We go through 11 crystals of space group I4mm that contain silicon one at a time, computing the density of states near the Fermi level with PBE in SIESTA 5.4.2, until one lands within 0.009 states/eV per atom of 0.164 states/eV per atom.

Known beforehand for all candidates, the mean atomic mass is:

\begin{tabular}{lr}
\hline
candidate & mean atomic mass (u) \\
\hline
NbVWSi6 & 55.13 \\
Ni6SiS2 & 49.37 \\
CaGa3Si & 55.47 \\
CoPt3Si4 & 94.56 \\
CoPtRuSi6 & 58.18 \\
TiW2Si5Ge & 69.84 \\
CoPdRuSi6 & 48.33 \\
ScIrSi3 & 64.29 \\
Pt3IrSi4 & 111.22 \\
CdIrSi3 & 77.78 \\
LaRhSi3 & 65.22 \\
\hline
\end{tabular}

Within crystals of space group I4mm that contain silicon, earlier results show that a higher mean atomic mass mostly means a lower density of states near the Fermi level. The search relies on this rule for these crystals only.

First candidate: NbVWSi6. Its density of states near the Fermi level comes out at 0.288 states/eV per atom. Too high. We pick TiW2Si5Ge with a higher mean atomic mass of 69.84 u and obtain 0.240 states/eV per atom. The linear estimate from the last two results points to a mean atomic mass near 93.13 u. The closest remaining candidate is CoPt3Si4, at 94.56 u. Result: 0.197 states/eV per atom. Above target, so a higher mean atomic mass is next: Pt3IrSi4 (111.22 u) gives 0.160 states/eV per atom. That matches 0.164 states/eV per atom, and the search ends with this crystal after four runs.